## CaHgAs (P-62m): matching a target formation energy by varying the share of As replaced by P

The question was at which share of As replaced by P the formation energy of CaHgAs (P-62m) reached −0.617 eV/atom, within 0.003 eV/atom. We answered it with PET-OMAD-S calculations in UPET. The available settings were 0, 33.3, 66.7 and 100 %. No others could be used.

The search began at 66.7 %, which gave −0.634 eV/atom. The result fell short. We needed a second point, so we ran at 33.3 %. The value was −0.655 eV/atom. The linear estimate from the last two runs was about 94 %. The nearest setting we could use was 100 %. There the value was −0.616 eV/atom. The result was close enough to the target of −0.617 eV/atom. The search ended after three runs.